Among 10 crystals that contain germanium, we search for one with a band gap of 0.80 eV, within 0.08 eV. Candidates are calculated one at a time with SCAN in VASP. All structures had been relaxed with PBEsol before these calculations.

Known values of the mean atomic mass for the candidates:

| candidate | mean atomic mass (u) |
|---|---|
| ZrGeO4 (Cmmm) | 37.98 |
| SiGeSnS6 (P2) | 45.75 |
| HfFe6Ge6 (P6/mmm) | 73.03 |
| Si10Ge5Sn (P1) | 47.67 |
| Si7Ge (R3m) | 33.65 |
| Co2Ge (Pnma) | 63.50 |
| Si3GeO8 (C2) | 23.74 |
| GePb5C4 (R3m) | 115.67 |
| Ge2C3 (R3m) | 36.26 |
| TiGeO4 (Cmmm) | 30.75 |

In crystals that contain germanium, earlier results link a higher mean atomic mass mostly to a smaller band gap. This trend guides which candidate comes next.

1. We start with Ge2C3, which gives 0.00 eV.
2. To raise the result, Si3GeO8 is chosen for its lower mean atomic mass of 23.74 u. It gives 5.41 eV.
3. The last two results, joined by a straight line, point to a mean atomic mass of about 34.41 u. The nearest candidate left is Si7Ge (33.65 u), which gives 0.78 eV.

This crystal satisfies the target within tolerance and is the one sought.